The task is to find the biaxial strain in the (100) plane at which the in-plane stress of Cd4Te3Se (Cm) reaches -0.953 GPa, within 0.200 GPa. We answer this with PW91 calculations in SIESTA. The available settings are -2.4, -1.2, +1.2 and +2.4 %. Calculations at any other setting cannot be requested.

A first run at +2.4 % yields 1.508 GPa.

So far the result is too high, and more stretching needs more tensile stress. The search therefore moves to +1.2 %, on the side that corrects this, and obtains 0.777 GPa.

Fitting a straight line to the last two runs places the target at about -1.6 %. We take -1.2 %, the nearest available setting, which yields -0.816 GPa.

Since this is close enough to -0.953 GPa, within the tolerance, no further runs are needed. The search took three runs in total.